### Adjusting biaxial strain in its plane to reach a set band gap for GeSe (single layer)

At which biaxial strain in its plane does the band gap of GeSe (single layer) come to 1.04 eV, within 0.01 eV? This is determined by calculations with PW91 in GPAW 26.7.0. The search is confined to -0.8, 0, +0.8 and +1.6 %, since runs are possible at these settings only.

At 0 %, the first calculation yields 1.13 eV.

This is too high, and the direction is not yet known. A second run at +1.6 % gives 1.24 eV.

A straight line through the last two runs reaches the target at about -1.31 %. The nearest available setting, -0.8 %, gives 1.03 eV.

This is within tolerance of the target, and the search ends.

For reference, the following table gives every run made so far, in chronological order.

```
strain (%)  band gap (eV)
0                    1.13
1.6                  1.24
-0.8                 1.03
```